This part of the data set asks which of 9 crystals with the rutile structure has a shear modulus of 32 GPa, within 5 GPa. The shear modulus is calculated for one candidate at a time with PBE in CP2K. Earlier calculations give the volume per atom for every candidate, as shown in the following table.

```
candidate  volume per atom (Å³)
CaH2                     15.336
RuO2                     10.713
HfO2                     12.528
WO2                      11.127
ZnF2                     12.285
MnF2                     13.507
TiO2                     10.659
SiO2                      8.039
TeO2                     15.159
```

Within crystals with the rutile structure, previous results show an opposite trend between the two properties: as the volume per atom increases, the shear modulus mostly decreases. The next candidate is chosen with this in mind.

For the first candidate, RuO2, the calculation gives 97 GPa. That is above the target. The next candidate therefore has a larger volume per atom: MnF2, at 13.507 Å³, which gives 28 GPa. With this result the search is complete. It took two runs in total.